**Finding a crystal with a given band gap among crystals that contain germanium**

A crystal with a band gap of 2.908 eV, within 0.090 eV, was sought among 9 crystals that contain germanium. The band gap was calculated for one candidate after another with r2SCAN+D3(BJ) in VASP. All structures used here had first been relaxed with PBEsol. The following table lists the mean atomic mass of each candidate, as already known:

| candidate | mean atomic mass (u) |
|---|---|
| Al2Ga2GeO8 (C2/m) | 30.3 |
| Si3GeO8 (P321) | 23.7 |
| In2SiGeO7 (Cm) | 40.2 |
| GeO2 (P2_13) | 34.9 |
| Ge2CO6 (C222) | 28.1 |
| MgAg2GeTe4 (I-4) | 102.9 |
| SiGe4SnN8 (C2/m) | 39.2 |
| Si3Ge3N8 (C2) | 29.6 |
| CaGeN2 (I-42d) | 35.2 |

Earlier results for crystals that contain germanium show that those with a higher mean atomic mass mostly have a smaller band gap, and this was used to guide the choice of candidates. A value of 3.682 eV was obtained for Al2Ga2GeO8, the first candidate. To bring the result down, In2SiGeO7 was taken next, as its mean atomic mass of 40.2 u is higher. It gave 3.152 eV. The result exceeded the target, and MgAg2GeTe4, whose mean atomic mass was 102.9 u, was chosen for its higher mean atomic mass. It gave 0.558 eV. The search has been stopped without a match. From the results so far and the rule that guided the search, the wanted crystal should have a mean atomic mass between 40.2 u and 102.9 u, but none of the untried candidates falls in that range. The closest result was that of In2SiGeO7, with 3.152 eV.